## Finding a wanted electron affinity among films with (11-20) faces that contain bromine

Which of 8 films with (11-20) faces that contain bromine has an electron affinity of 3.29 eV, within 0.07 eV? To answer this, the electron affinity is computed with HSE06@PBE, using GPAW, for one candidate at a time. Before these calculations, the structures had been relaxed with PBE. For each candidate, the band gap has already been calculated. These values are given in the table that follows.

```
candidate         crystal structure   film  band gap (eV)
Sr2IBrCl2(11-20)                R3m  7.2 Å           4.65
CsKBr2(11-20)                  R-3m  9.9 Å           4.88
K3BrCl2(11-20)                P-6m2  6.7 Å           5.07
KBrO3(11-20)                    R3m  6.0 Å           6.29
Cs3HBr2(11-20)                P-6m2  9.8 Å           3.42
SrCaBr4(11-20)                 R-3m  7.8 Å           4.55
Mg2PBr(11-20)                   R3m  4.2 Å           2.55
Ag2BrCl(11-20)                 R-3m  8.1 Å           2.48
```

In earlier results for films with (11-20) faces that contain bromine, those with a larger band gap mostly had a smaller electron affinity. The search relies on this trend when choosing candidates.

1. The search begins with SrCaBr4(11-20), and the calculation gives 1.91 eV.
2. Because the last result is too low, the search moves to a crystal with a smaller band gap, namely Mg2PBr(11-20) (2.55 eV). The result is 3.28 eV.

This crystal meets the target of 3.29 eV within the tolerance, and the search ends after two runs.